### Finding a target refractive index among crystals of four elements

Target: a refractive index of 2.08, within 0.05, among 15 crystals of four elements. Calculations are r2SCAN+D3(BJ)-ATM in the unnamed code, one candidate per run. All geometries come from an earlier relaxation with r2SCAN. From earlier calculations I already have the minimum direct gap of each candidate:

```
candidate,minimum direct gap (eV)
BaCdSO (Cmcm),2.2
MgHfIn2O6 (P-3m1),1.9
CuCSN (P6_3mc),2.7
Mg2GeSnO6 (C2/m),3.2
Ga2SiGeO7 (Cm),3.6
Mg2SiGeO6 (C2/m),4.6
Al2Ga2As3P (P-4m2),1.6
In2SiGeO7 (Cm),3.2
Si2GeSnO8 (P1),3.9
BaZnSO (Cmcm),3.0
Al2SiGeO7 (Cm),4.6
Mg2TiGeO6 (C2/m),2.9
Sc2AlInO6 (R3),4.6
AlGaIn2P4 (Cm),1.7
Sc2SiGeO7 (Cm),5.2
```

I go by a trend among crystals of four elements: a larger minimum direct gap usually comes with a lower refractive index.

First run: Ga2SiGeO7, with a refractive index of 1.82. That falls short, so I went to a smaller minimum direct gap with Mg2TiGeO6 (2.9 eV): 2.10. Close enough to 2.08. This is the one.